The search concerns which of 12 crystals of space group R-3m has a Young's modulus of 261 GPa to within 8 GPa. Candidates are evaluated one by one using PET-OMat-S in UPET. For each candidate, the mean nearest-neighbour distance obtained in earlier calculations is summarised in the table below.

| candidate | mean nearest-neighbour distance (Å) |
|---|---|
| InFe2Co4Si | 2.394 |
| Sc3GaN4 | 2.223 |
| CoNi2Cu | 2.472 |
| Ti2PN | 2.241 |
| Hf3Sn3N8 | 2.136 |
| Rh4SiAs | 2.441 |
| FeCuSi4 | 2.310 |
| AlGaCu | 2.494 |
| Ta2Nb3 | 2.820 |
| GaAuO2 | 2.048 |
| FeNi2Bi3S8 | 2.368 |
| Al2CO | 1.969 |

Candidates are selected on the basis that, for crystals of space group R-3m, earlier results mostly link a larger mean nearest-neighbour distance with a lower Young's modulus.

The search begins with Rh4SiAs, for which a Young's modulus of 173 GPa is calculated. The value falls short of the target, so a candidate with a smaller mean nearest-neighbour distance is chosen. For Sc3GaN4 (2.223 Å), 256 GPa is obtained. With this value, the target of 261 GPa is reached, and this crystal was taken as the answer after two runs.